For TaNbCN (P4/mmm), the aim is to find the biaxial strain in the (100) plane at which the volume per atom comes to 11.122 Å³ within 0.030 Å³. Calculations with r2SCAN, carried out in VASP 6.6.1, settle the matter. Runs are possible at no settings other than -2.4, -1.2, 0, +1.2 and +2.4 %, so the question can be answered only to within the spacing of this set.

The search opens with a run at 0 %, which gives 10.940 Å³. It is known that stretching a crystal usually gives it more volume. With the current value too low, this fixes the side on which the search must continue, and the run with +2.4 % returned 11.283 Å³. On a linear estimate based on the last two runs the target lies at roughly +1.3 %. Of the settings available, +1.2 % comes closest, and there the result is 11.108 Å³. That meets the target. The setting sought is +1.2 %, with a result of 11.108 Å³, found in three runs.